Goal: find which of 10 crystals of space group P-3m1 has a Young's modulus of 208.5 GPa, within 8.0 GPa. Candidates are calculated one at a time with MACE-MPA-0 in MACE.

The volume per atom of each candidate is known from earlier calculations:

| candidate | volume per atom (Å³) |
|---|---|
| Zr3HfW2N6 | 11.62 |
| Li2ZrN2 | 10.38 |
| Ti4Al2CO | 13.41 |
| YSc2N3 | 12.63 |
| Cu5Pt | 12.87 |
| LaYAu2O4 | 18.30 |
| Cd2PbS3 | 22.72 |
| TaNb2P3 | 15.09 |
| GaIn3Cu4O8 | 13.64 |
| BaNa2S2 | 27.71 |

In earlier results for crystals of space group P-3m1, the Young's modulus is mostly lower where the volume per atom is larger. This is used to pick candidates. Run 1, Ti4Al2CO: 227.3 GPa. Since the value is too high, we pick TaNb2P3, whose volume per atom is larger at 15.09 Å³. The result is 210.0 GPa. This crystal fits the target within tolerance, so the search stops here.